One candidate at a time, PBEsol calculations in VASP 6.6.1 give the formation energy of 14 crystals of space group Pmm2, until one reaches -1.69 eV/atom within 0.07 eV/atom. The table below collects the mean nearest-neighbour distance of all candidates, as obtained in earlier calculations.

| candidate | mean nearest-neighbour distance (Å) |
|---|---|
| ScAlN2 | 2.088 |
| YZrHf2 | 3.141 |
| Mg3HgSe2S2 | 2.498 |
| Hf3Ti5Si8 | 2.602 |
| TaNb3Sb4 | 2.774 |
| TiTaSi2 | 2.584 |
| HfTiMo2N4 | 2.135 |
| ZrHf3CN3 | 2.252 |
| RhRu3 | 2.634 |
| KVSeO | 2.200 |
| Li4Hf2TaV | 2.713 |
| In2CuAg3Au2 | 2.784 |
| TaRuSn2O6 | 2.023 |
| KLaTi2O6 | 2.088 |

Earlier results for crystals of space group Pmm2 show that those with a larger mean nearest-neighbour distance mostly have a higher formation energy. The search uses this to choose the next candidate. The search starts with In2CuAg3Au2, which gives 0.03 eV/atom. The result lies above the target. Next is HfTiMo2N4, whose mean nearest-neighbour distance of 2.135 Å is smaller, and the calculation gives -1.21 eV/atom. Since the value is above the target, a crystal with a smaller mean nearest-neighbour distance is chosen next. This is TaRuSn2O6, at 2.023 Å, and it gives -1.65 eV/atom. The value meets the target -1.69 eV/atom within the tolerance, so this crystal is the result of the search.